Runs with PET-OMAD-S in UPET are used to find a crystal with a formation energy of 0.475 eV/atom, within 0.070 eV/atom. There are 14 crystals that contain carbon to choose from, and they are calculated one at a time. The table shows the volume per atom for each candidate. These values were obtained in earlier calculations.

| candidate | structure | volume per atom (Å³) |
|---|---|---|
| Nb3Ge2SnC2 | P3m1 | 17.367 |
| HfC | zinc blende | 15.626 |
| VWC2 | P-6m2 | 11.228 |
| Si8GeC7 | Pm | 11.388 |
| Cd3Si3B2C2 | P-6m2 | 14.185 |
| TiTa4NbC6 | Cm | 10.795 |
| Ti2SiC | Pmmn | 12.876 |
| SnC | P3m1 | 15.939 |
| Nb2CN | P4/mmm | 10.750 |
| WSiC2 | I-42d | 11.571 |
| Na2Mg2SeC | Pmm2 | 21.699 |
| Si5SnC6 | Cm | 11.202 |
| TaGeSnC | P3m1 | 17.964 |
| Ta2NbCN2 | Amm2 | 11.471 |

Within crystals that contain carbon, the formation energy is mostly higher where the volume per atom is larger. This rule from earlier results directs the search. A first calculation for VWC2 yields a formation energy of −0.154 eV/atom. Too low a value calls for a larger volume per atom. The next candidate is HfC, at 15.626 Å³. The result is −0.244 eV/atom. The result for HfC moved away from the target, against the rule of thumb. So the volume per atom is not all that counts. The search goes on. To bring the result up, the search picks a crystal with a larger volume per atom: TaGeSnC (17.964 Å³). It gives 0.641 eV/atom. By a straight line through the last two points, the target lies near a volume per atom of 17.525 Å³. Of the candidates left, Nb3Ge2SnC2 is closest, with 17.367 Å³. It yields 0.412 eV/atom. This is within the tolerance. This crystal is the one sought.